**A wanted formation energy among crystals of four elements**

Question: which of 12 crystals of four elements reaches a formation energy of -0.97 eV/atom, within 0.06 eV/atom? Candidates are taken one by one and calculated with PBE in VASP.

The table below collects the mean nearest-neighbour distance for every candidate, as found in earlier calculations.

```
candidate            mean nearest-neighbour distance (Å)
WMoSi2Ge2 (Amm2)                                   2.644
Y2AlInN4 (P-4m2)                                   2.136
In2Ag2SeS3 (C2)                                    2.540
Rb2La2Sb2O (Imm2)                                  2.855
CdSnTeSe (Cm)                                      2.874
Al4SbAs2P (P-42m)                                  2.473
CaMgTi4O8 (Amm2)                                   2.054
FeNi4Cu2Pt (P4mm)                                  2.513
TiMn2Co4Sb (P4/mmm)                                2.552
YAl2BSb4 (P3m1)                                    2.589
In2GeSnO7 (Cm)                                     1.909
ZrNb2CrN4 (Cm)                                     2.158
```

For crystals of four elements, earlier results suggest that mean nearest-neighbour distance and formation energy rise together: a larger mean nearest-neighbour distance usually means a higher formation energy. This is how the candidates are chosen.

For In2GeSnO7, the first candidate, the result is -1.56 eV/atom. The result is too low. We move to a crystal with a larger mean nearest-neighbour distance, Y2AlInN4 (2.136 Å), which gives -0.93 eV/atom. Since this lies within the tolerance, the search ends with this crystal.